## Which of the crystals of space group R3m has the wanted formation energy

Calculations with r2SCAN, run in VASP, are used here to find which of 12 crystals of space group R3m has a formation energy of -3.127 eV/atom, within a tolerance of 0.100 eV/atom, testing one candidate at a time. Earlier calculations already provide the mean nearest-neighbour distance of each candidate, as listed below.

```
candidate    mean nearest-neighbour distance (Å)
Al5B2N7                                   1.7441
Hg4PbTe4Se                                2.8269
Sr3VPO8                                   1.8234
NiCu2Ag3Sn2                               2.6554
MgZnO2                                    1.9669
LaCe2Ir9                                  2.7550
Zn3Cd2Se2S3                               2.3902
VSi4C5                                    1.8904
ScSbO3                                    2.0130
TaNbW5Mo                                  2.7394
NaAsCO                                    1.7625
Si2GeSn                                   2.4520
```

In earlier results for crystals of space group R3m, the mean nearest-neighbour distance and the formation energy have mostly risen together, so that a larger mean nearest-neighbour distance meant a higher formation energy. The search follows this trend. For LaCe2Ir9, tried first, the formation energy is -0.640 eV/atom. To bring the value down toward the target, we take Sr3VPO8, with a smaller mean nearest-neighbour distance of 1.8234 Å. Its result is -3.173 eV/atom. The target of -3.127 eV/atom has now been reached closely enough, and this crystal ends the search after two runs.